### Finding a crystal with a given formation energy among crystals that contain lead

The task is to find, among 8 crystals that contain lead, one with a formation energy of -0.433 eV/atom to within 0.070 eV/atom. I run PBE in VASP for one candidate after another. The candidates and their known mean atomic mass are as follows.

| candidate | structure | mean atomic mass (u) |
|---|---|---|
| CsPbBr2Cl | P4/mmm | 107.07 |
| Ba4PbO5 | I4/mmm | 83.65 |
| Ti3Pb3S2O2 | C2 | 86.13 |
| CdPbS2 | R3m | 95.93 |
| RuPbSe4 | Cmmm | 104.03 |
| CaFe2PbO6 | P4/mmm | 45.50 |
| GePbSeS | Pmm2 | 97.72 |
| Ba2PbO4 | I4/mmm | 77.98 |

The choice follows what earlier results show for crystals that contain lead, namely that the formation energy tends to rise with the mean atomic mass.

The first candidate is RuPbSe4, with a formation energy of 0.057 eV/atom. Above the target. A crystal with a lower mean atomic mass comes next, GePbSeS with 97.72 u, giving -0.343 eV/atom. The straight line through the last two results crosses the target at a mean atomic mass near 96.30 u. The nearest candidate still open is CdPbS2, with 95.93 u, and its result is -0.471 eV/atom. This is the crystal I was looking for, so the search ends here.